For RuO2 (rutile), which biaxial strain in the (001) plane gives a mean nearest-neighbour distance of 1.891 Å, within 0.001 Å? Each run is an HSE06 calculation in the unnamed plane-wave code. Runs can be made only at -2.25, -1.5, -0.75 and 0 %. Settings in between cannot be run.

At 0 %, the first run gives 1.910 Å. Because stretching a crystal usually moves its atoms apart and the current value is too high, the next setting to try is -1.5 %. This yields 1.891 Å. The tolerance is met. The search stops here.